Which biaxial strain in the (0001) plane gives GaInSb2 (R3m) a volume per atom of 33.776 Å³, within 0.100 Å³? Each run is a PET-OMat-S calculation in UPET. Runs are limited to -2, -1, 0, +1 and +2 %.

Starting at 0 %, the result is 33.316 Å³. So far the result is too low. Because stretching a crystal usually gives it more volume, the search moves to +1 %. The result there is 33.822 Å³. That lies close enough to the target of 33.776 Å³, and the search stops here after two runs.